For ZnTe (zinc blende), which thickness of a film with (110) faces gives a minimum direct gap of 1.72 eV within 0.02 eV? Calculations with PBEsol in GPAW decide. Restriction: the setting is limited to 6.4, 10.7, 15 and 19.3 Å.

Starting at 19.3 Å: 1.53 eV.

The starting setting was at one end of the range, and it fell short. Hence only settings on the opposite side are left, and 10.7 Å is tried next, giving 1.72 eV.

That meets the target of 1.72 eV within the tolerance, so no further run is needed.